There are 10 crystals of space group P-6m2 to choose from, and the aim is a transverse speed of sound of 4.8 km/s, within 0.1 km/s. Each candidate's transverse speed of sound is computed separately at the PBE level in VASP. The mean nearest-neighbour distance of every candidate is already known from previous calculations. The values are as follows.

| candidate | mean nearest-neighbour distance (Å) |
|---|---|
| MgPb3 | 3.317 |
| NaCuHg | 2.851 |
| BaLiBi | 3.145 |
| TiMoN2 | 2.156 |
| Sc2InCuO4 | 2.043 |
| ZrHfN2 | 2.278 |
| TiNbN2 | 2.189 |
| Ga2InCuO4 | 2.001 |
| NaLiHg | 3.021 |
| AgSn3 | 3.105 |

The choice is guided by earlier results for crystals of space group P-6m2, in which the transverse speed of sound is mostly lower where the mean nearest-neighbour distance is larger. First in line is BaLiBi, with a calculated transverse speed of sound of 1.8 km/s. To raise the result, a candidate with a smaller mean nearest-neighbour distance is needed, and TiNbN2 (2.189 Å) is calculated next, giving 4.8 km/s. As the value lies within the tolerance of the target, this crystal is the one sought, found after two runs.